The biaxial strain in the (001) plane that brings Mg2Sn2Te3S (Pmmm) to the wanted volume per atom

I search for the biaxial strain in the (001) plane that gives Mg2Sn2Te3S (Pmmm) a volume per atom of 28.5 Å³, within 0.1 Å³. The runs use SevenNet-l3i5 in SevenNet. Keep in mind that the setup allows 0, +1.5, +3 and +4.5 % and nothing else.

The first run, at 0 %, gives 27.5 Å³. So far the value comes out too low. I choose +1.5 % next because stretching a crystal usually gives it more volume, and it gives 28.0 Å³. A straight line through the last two runs reaches the target at about +3.0 %. The nearest setting available is +3 %, and it gives 28.5 Å³. That is within the tolerance, and the search stops here.